One candidate at a time, LDA calculations in VASP 6.6.1 give the maximum zone-centre phonon frequency without LO shift of 17 crystals that contain barium, until one reaches 492 cm⁻¹ within 30 cm⁻¹.

The bulk modulus of each candidate is known from earlier calculations:

| candidate | bulk modulus (GPa) |
|---|---|
| BaCaSn2O6 (P4/mmm) | 170.22 |
| BaSrTiSnO6 (Pmm2) | 164.84 |
| Ba2TiSnO6 (Fm-3m) | 180.11 |
| BaZrO3 (cubic perovskite) | 174.70 |
| Ba2TaAlO6 (P4/mmm) | 185.08 |
| BaCa2Bi2 (P-3m1) | 32.28 |
| Ba3ZrHf2O9 (P4/mmm) | 182.87 |
| Ba2ZrTiO6 (Fm-3m) | 184.44 |
| BaSe (rock salt) | 44.27 |
| Ba2ZrPbO6 (P4/mmm) | 154.42 |
| BaSrTi2O6 (Fm-3m) | 197.64 |
| BaCaHf2O6 (P4/mmm) | 187.20 |
| BaTiO3 (R3m) | 143.65 |
| Ba2NCl (R-3m) | 51.69 |
| BaLi5 (P6/mmm) | 13.41 |
| BaSrZrTiO6 (Pmm2) | 162.78 |
| BaZr2PbO6 (Pmm2) | 155.93 |

For crystals that contain barium, earlier results show bulk moduli and maximum zone-centre phonon frequencies without LO shift rising together in most cases, and the choice of candidates follows this. Ba2TaAlO6 comes first and gives 717 cm⁻¹. This is too high, so a crystal with a lower bulk modulus is next: BaTiO3, at 143.65 GPa. It gives 511 cm⁻¹. With the target of 492 cm⁻¹ met within tolerance, this crystal ends the search. In total, two runs were made.